The question is which of 11 crystals that contain magnesium has a Debye temperature of 239.20 K, within 10.00 K. The Debye temperature is calculated with PET-OMat-S in UPET, one candidate at a time.

For every candidate, the mean atomic mass is known in advance:

```
candidate	mean atomic mass (u)
Mg2Pd (P6_222)	51.68
Mg3FeS8 (R-3)	32.10
MgScAg2 (Heusler)	71.25
Li2Mg (Cmcm)	12.73
MgZnCd6Se5S3 (Cm)	78.45
Y2MgS4 (P-6m2)	47.19
Mg4Hg4Se3S5 (R3m)	81.05
Mg2SeS (P3m1)	39.91
MgZn3Se4 (Cm)	67.04
MgSnO3 (R-3)	38.20
Mg2AlCuTe4 (I-42m)	81.19
```

For crystals that contain magnesium, earlier results show a lower Debye temperature mostly in those with a higher mean atomic mass. The search follows this.

The first candidate is Mg4Hg4Se3S5, with a Debye temperature of 200.21 K.

Below the target. MgScAg2 has a lower mean atomic mass, 71.25 u, and gives 243.13 K.

So this crystal is the one that was wanted, and no further candidates need to be checked.